Which of 12 crystals that contain ruthenium has a Fermi velocity of 3.0 ×10⁵ m/s, within 0.1 ×10⁵ m/s? The search answers this by calculating one candidate at a time with LDA in SIESTA. The crystal structures had been relaxed with PBE before these calculations. For every candidate, the mean atomic mass is already known. It is given in the table below.

| candidate | structure | mean atomic mass (u) |
|---|---|---|
| Ni3Ru | R-3m | 69.29 |
| RuMo | P4/mmm | 98.51 |
| CoIrRu2 | I4/mmm | 113.32 |
| Co2AgRu | P3m1 | 81.70 |
| CoRu | Cmmm | 80.00 |
| NiRu | Cmmm | 79.88 |
| CuRu | WC type | 82.31 |
| TaRuC2 | P4/mmm | 76.51 |
| RuMo2 | fluorite | 97.66 |
| PtRu2 | Immm | 132.41 |
| GaRu | CsCl type | 85.40 |
| NiPtRu2 | Cmmm | 113.98 |

Among crystals that contain ruthenium, a higher mean atomic mass mostly goes with a higher Fermi velocity. The search uses this to pick candidates.

The search starts with CuRu. The result is 3.5 ×10⁵ m/s. Too high a value calls for a lower mean atomic mass. The next candidate is Ni3Ru, at 69.29 u. The result is 2.3 ×10⁵ m/s. The last two results define a straight line. It reaches the target at a mean atomic mass of about 76.89 u. TaRuC2 is nearest among those left, at 76.51 u, and it gives 2.5 ×10⁵ m/s. The value is below the target. The next candidate should have a higher mean atomic mass. CoRu has 80.00 u, and it gives 3.0 ×10⁵ m/s. This is within the tolerance. This crystal is the one sought.